Target: a strain normal to the plane of 1.48 % (tolerance 0.10 %) for TiNiSi (Pnma), adjusted through the biaxial strain in the (001) plane. Method: PET-OMAD-S, UPET. Calculations are available only at -2, -1, +1 and +2 %.

The initial calculation at -1 % yields 0.74 %.

The result is too low. The side of the next step is fixed by the fact that a crystal that is stretched in a plane usually gets thinner across it, and the run at -2 % gave 1.47 %.

With this result inside the tolerance, the search is complete. It required two runs.